The question here is which of 14 crystals of three elements has a formation energy of -3.064 eV/atom, within 0.100 eV/atom. We calculate the formation energy one candidate at a time with SevenNet-0 in SevenNet 0.13.0. For every candidate we already know the mean atomic mass, listed below.

| candidate | mean atomic mass (u) |
|---|---|
| Cs6Br4O (R-3c) | 103.0 |
| ScAgSn (P-62m) | 90.5 |
| Si2SnO6 (C222) | 30.1 |
| Ga6AsP5 (P3m1) | 54.0 |
| Y2Si2O7 (Fd-3m) | 31.5 |
| Cd3Se2S (I-4m2) | 87.9 |
| BaSO4 (Cmcm) | 38.9 |
| NaPt3B (P6/mmm) | 123.8 |
| CaSnS2 (R-3m) | 55.7 |
| MnFeNi6 (Cmmm) | 57.9 |
| TaNbRe2 (C2/m) | 161.6 |
| TiWN (P3m1) | 81.9 |
| MgAl2O4 (Imma) | 20.3 |
| CoRuSi4 (P4/mmm) | 45.4 |

For crystals of three elements, earlier results suggest that a higher mean atomic mass mostly goes with a higher formation energy. That tells us which candidate to try.

First up is TiWN, with a formation energy of -0.920 eV/atom.

The result exceeds the target, so a lower mean atomic mass is needed. MgAl2O4 has 20.3 u and gives -2.969 eV/atom.

This one works: MgAl2O4 gives -2.969 eV/atom. That makes two runs altogether.